### A hunt through crystals of space group Pnnm that contain sulfur for a given band gap

We have 10 crystals of space group Pnnm that contain sulfur and want one with a band gap of 0.37 eV, give or take 0.06 eV. Each candidate gets its own PBEsol calculation in VASP 6.6.1.

Each candidate's volume per atom comes from earlier calculations and appears in the table below.

| candidate | volume per atom (Å³) |
|---|---|
| RhS2 | 15.813 |
| CoS2 | 13.617 |
| LiAuS2 | 18.713 |
| LiCuS2 | 15.828 |
| LaAuS2 | 24.464 |
| VS2 | 15.537 |
| LiAgS2 | 17.865 |
| MnS2 | 13.412 |
| CrS2 | 13.658 |
| AlS | 22.574 |

The search draws on a trend in earlier results for crystals of space group Pnnm that contain sulfur. Those with a larger volume per atom mostly show a larger band gap.

LaAuS2 goes first, with a band gap of 1.39 eV. Since the value lies above the target, we choose LiAuS2 for its smaller volume per atom, 18.713 Å³. Its result is 0.95 eV. Too high. We turn to RhS2, whose volume per atom is smaller at 15.813 Å³, and obtain 0.00 eV. A straight line through the last two results puts the target at a volume per atom of about 16.942 Å³. Of the remaining candidates, LiAgS2 comes nearest with 17.865 Å³, and it gives 0.38 eV. The result meets the target of 0.37 eV, so this crystal is the answer.